## Finding the biaxial strain in the (001) plane at which SrMgF4 (Cmc2_1) reaches a given minimum direct gap

The question was which biaxial strain in the (001) plane gave SrMgF4 (Cmc2_1) a minimum direct gap of 6.726 eV, within 0.008 eV. It was answered with calculations using PBE in VASP 6.6.1. The set of settings at which runs could be made was restricted to -2, -1, 0, +1 and +2 %.

Starting at +2 %, the calculated value was 6.679 eV. The first run sat at one end of the range of settings and fell short of the target. With settings left on one side only, 0 % was chosen next. It gave 6.765 eV. The last two runs, joined by a straight line, pointed to about +0.9 %. At +1 %, the closest available setting, the result was 6.724 eV. With the result within the tolerance around the target of 6.726 eV, the search was complete after three runs.